**Matching a target pressure of ZnS (zinc blende) through adjustment of the biaxial strain in the plane normal to [001]**

For ZnS (zinc blende), the biaxial strain in the plane normal to [001] is to be found at which the pressure equals −1.78 GPa within 0.07 GPa. To this end, a series of calculations is performed in the unnamed plane-wave code with r2SCAN. Runs were possible at +0.5, +1, +1.5, +2, +2.5 and +3 % only, and the discussion below is confined to these settings.

The first calculation, at +1 %, gives −0.61 GPa.

At +2.5 %, the calculation gives −1.47 GPa. This setting was selected because the preceding value was too high and because stretching a crystal lowers the pressure in it.

Linear estimation from the two latest runs suggests a setting of about +3.04 %. The nearest available choice, +3 %, is calculated next and yields −1.74 GPa.

As this value is within the tolerance of the target, the search is concluded, having required three runs in total.